Using PBEsol in VASP, the density of Sr2Ti2Sb2OF2 (I4/mmm) is calculated at several values of the biaxial strain in the (001) plane until it comes to 5.42 g/cm³, within 0.01 g/cm³. The available settings are -1, 0, +1 and +2 %. Runs at other values are not possible.

At 0 % the result is 5.47 g/cm³.

Current value: too high. Because stretching a crystal usually lowers its density, the search moves toward +2 %. Result: 5.38 g/cm³.

Drawing a straight line through the last two points puts the target near +1.1 %. We run at +1 %, the closest setting, and get 5.42 g/cm³.

The result falls within the tolerance. No further runs are needed.